The aim here is to find the shear strain between [110] and [001] at which CaO (rock salt) attains an energy of the first bright exciton of 5.130 eV, to within 0.007 eV. The answer comes from calculations with HSE06+BSE, run in VASP. The atomic positions and cell shapes come from a prior relaxation at the r2SCAN level. Within this study, a crystal can be computed at 0, +1.5, +3 and +4.5 % only.

A first calculation at +3 % yields 5.088 eV. The value falls short of the target. Since one point alone gives no direction, a further run follows at +4.5 %, yielding 5.059 eV. The two latest results, joined by a straight line, suggest about +0.8 %. At +1.5 %, the closest available value, the calculation gives 5.116 eV. That moved in the right direction, though not sufficiently. Continuing to 0 % yields 5.150 eV. No setting met the target. The results at 0 % and +1.5 %, which are neighbouring settings, bracket 5.130 eV, yet neither lies within the tolerance. The closer of the two is +1.5 %, at 5.116 eV, and a straight-line interpolation between them reaches the target near +0.9 %.